### Finding a crystal with a target substitution energy among vanadium-doped crystals

The task: among 15 vanadium-doped crystals, find one with a substitution energy of 1.63 eV, within 0.10 eV. Each candidate takes a PBE calculation in GPAW 26.7.0, run one after another. The table below lists the change in volume per atom of every candidate, taken from earlier calculations.

| candidate | crystal structure | defect | change in volume (%) |
|---|---|---|---|
| WSi2 | I4/mmm | V-doped, −2.4% biaxial strain in the (001) plane, cell of 27 atoms | -0.154 |
| HfTi3O8 | Cmmm | V-doped, cell of 24 atoms | -0.637 |
| Ti2Si3C5 | P3m1 | V-doped, cell of 30 atoms | -0.889 |
| Si3Ge3N8 | Cc | V-doped, cell of 28 atoms | 0.561 |
| BaSrTi2O6 | P4mm | V-doped, cell of 30 atoms | -0.778 |
| Al4W | I4/m | V-doped, cell of 25 atoms | -0.169 |
| WSBr | F-43m | V-doped, cell of 24 atoms | -0.090 |
| WMoSi2Ge2 | P4mm | V-doped, cell of 24 atoms | -0.556 |
| TiTaWC3 | I4mm | V-doped, cell of 30 atoms | -1.307 |
| ZnCdTeSe | P3m1 | V-doped, cell of 32 atoms | 0.696 |
| HfW2 | cubic Laves | V-doped, cell of 24 atoms | -1.148 |
| TaNb3 | Fm-3m | V-doped, cell of 32 atoms | -0.755 |
| MoP2 | P6_3/mmc | V-doped, cell of 24 atoms | -0.941 |
| WSiGe | I4mm | V-doped, cell of 27 atoms | -0.490 |
| Cr2MoSi6 | C222 | V-doped, cell of 36 atoms | -0.614 |

Earlier results show a rule for vanadium-doped crystals: if the change in volume per atom is larger, the substitution energy is mostly lower. The choice follows this rule.

We start with V-doped Cr2MoSi6. Its substitution energy comes out as -0.18 eV. The result is below the target, so we move to a smaller change in volume per atom. The crystal V-doped HfW2, at -1.148 %, gives 1.66 eV. This is the crystal we were looking for.